Searching crystals of space group P2_1/c for a target band gap

I look for a band gap of 1.90 eV, within 0.10 eV, among 12 crystals of space group P2_1/c. Each candidate is calculated separately with r2SCAN in GPAW.

The mean atomic mass of each candidate is already known:

| candidate | mean atomic mass (u) |
|---|---|
| Ba2ZrHfS6 | 74 |
| Na2Zn2O3 | 32 |
| Zn2SiSnO6 | 37 |
| TiO2 | 27 |
| RhBi2 | 174 |
| GeSnO4 | 43 |
| ZrGeO4 | 38 |
| GaIr2Ge | 132 |
| K2SnI6 | 106 |
| RuAs4 | 80 |
| NaHSeO4 | 24 |
| TiRuO4 | 35 |

My choice follows earlier results for crystals of space group P2_1/c, in which the band gap is mostly smaller where the mean atomic mass is higher.

I start with GaIr2Ge. Its band gap comes out at 0.00 eV. That is below the target. Next is Ba2ZrHfS6, with a lower mean atomic mass of 74 u. Result: 1.44 eV. Linear estimate: the target lies near a mean atomic mass of 55 u. The closest remaining candidate is GeSnO4 (43 u), which gives 1.83 eV. That matches 1.90 eV, so the search ends here.